Which of these 16 crystals of space group R-3m that contain fluorine has an effective electron mass of 2.920 mₑ, to within 0.200 mₑ? To find out, we calculate the effective electron mass for one candidate at a time, using PBE in CP2K.

The table below lists the band gap of each candidate, known from earlier calculations.

| candidate | band gap (eV) |
|---|---|
| K4PdPtF12 | 1.623 |
| BaSrF4 | 6.395 |
| BaCdCl2F2 | 2.643 |
| SrCaF4 | 6.742 |
| Cs2HF | 3.053 |
| BaPbF4 | 4.618 |
| SrPbF4 | 4.556 |
| Cs2ZrZn3F12 | 3.833 |
| K6CrRhF12 | 2.011 |
| Li4AgF5 | 2.247 |
| Cs4PdPtF12 | 1.658 |
| NaInF4 | 3.859 |
| BaCaF4 | 6.419 |
| LuYSe2F2 | 1.801 |
| Li4PdPtF12 | 1.645 |
| CaPbF4 | 4.600 |

When we choose among the candidates, a pattern from earlier results helps. In crystals of space group R-3m that contain fluorine, those with a larger band gap mostly have a smaller effective electron mass. To begin, we calculate Li4AgF5 and obtain an effective electron mass of 1.672 mₑ. Too low. So the next pick has a smaller band gap. Li4PdPtF12, with 1.645 eV, gives 2.846 mₑ. That is within the tolerance, which means we have found the crystal we wanted.